The question now is which of 15 crystals of space group Pnnm has a band gap of 3.39 eV, to within 0.20 eV. I calculate the band gap with HSE06@PBE in GPAW 26.7.0, one candidate at a time. The geometries used here come from an earlier relaxation with PBE, which is a different method. The table below lists the mean atomic mass of each candidate, which is already known.

```
candidate  mean atomic mass (u)
Al2SiO5                   20.26
Al2O3                     20.39
KNa2AuO2                  52.34
Ga2SiO5                   30.94
CaCl2                     36.99
La4Te3N2                 107.38
Mg3B2Se6                  51.67
InTe                     121.21
RuTe2                    118.76
InSe                      96.90
MoP2O8                    25.99
Mg3B2O6                   17.32
CaLi4B2O6                 14.27
WP2O8                     33.98
AlH3                       7.50
```

Within crystals of space group Pnnm, earlier results point to a trend: the mean atomic mass and the band gap mostly move in opposite directions. I choose the next candidate with this in mind.

For La4Te3N2, the first candidate, I find 1.34 eV. That is too low, so I turn to a crystal with a lower mean atomic mass: KNa2AuO2, at 52.34 u. It gives 3.52 eV. That is within the tolerance, so this is the crystal I was looking for.